### Which of the crystals of space group P3m1 that contain lead has the wanted shear modulus?

Among 10 crystals of space group P3m1 that contain lead, the one with a shear modulus of 40 GPa is to be found, to within 2 GPa. The candidates are calculated one at a time in UPET with PET-MAD-S 1.6.

The table below gives the mean nearest-neighbour distance for each candidate, as obtained in earlier calculations.

```
candidate,mean nearest-neighbour distance (Å)
GePb3C2,2.379
SnPbC2,2.219
Ge11Pb,2.490
MgZnPbS3,2.655
SiSn2Pb,2.695
Si4SnPbC4,2.002
GeSnPb2C2,2.337
Si5Ge6Pb,2.432
SiSn2Pb5,2.823
Si7PbC8,1.902
```

For crystals of space group P3m1 that contain lead, the mean nearest-neighbour distance and the shear modulus have mostly moved in opposite directions in earlier results: a larger mean nearest-neighbour distance went with a lower shear modulus. The next candidate is chosen on this basis.

The search is started with Si7PbC8. Its shear modulus comes out as 145 GPa.

The value is too high. The next candidate is therefore MgZnPbS3, whose mean nearest-neighbour distance of 2.655 Å is larger, and 14 GPa is found for it.

If a straight line is drawn through the last two results, the target is expected at a mean nearest-neighbour distance of about 2.506 Å. The closest candidate left is Ge11Pb (2.490 Å), for which 32 GPa is obtained.

A linear estimate from the last two results gives a mean nearest-neighbour distance of about 2.417 Å for the target. Among those left, Si5Ge6Pb is nearest with 2.432 Å. It gives 39 GPa.

This result lies within the tolerance, and the search among the crystals is stopped here after four runs.